The question is which of 10 crystals of space group Pm-3m that contain carbon has a Grüneisen parameter of 1.270, within 0.030. The Grüneisen parameter is calculated with PET-OMAD-S in UPET, one candidate at a time. Previously calculated values of the shear modulus are shown below. Each row is one candidate.

```
candidate  shear modulus (GPa)
Y3TlC                       64
Zr3NbC4                    152
Hf3NbC4                    165
Sc3TlC                      81
Ti3InC                      79
ZrTa3C4                    157
Ti3NbC4                    164
Zr4C3N                     154
Ta3NbC4                    149
Lu3InC                      66
```

Among crystals of space group Pm-3m that contain carbon, a higher shear modulus usually goes with a larger Grüneisen parameter. The search uses this to pick the next candidate.

The first crystal tried is Zr3NbC4, with a Grüneisen parameter of 1.833.

The last result is too high. A lower shear modulus should help, so Ti3InC (79 GPa) is calculated. It gives 1.403.

The value is too high. The next crystal, Y3TlC, has a lower shear modulus of 64 GPa. The result is 1.102.

A straight line through the last two results puts the target at a shear modulus of about 72 GPa. Of the crystals left, Lu3InC comes nearest, with 66 GPa. It gives 1.277.

This crystal reaches 1.270 within the tolerance. The search stops here.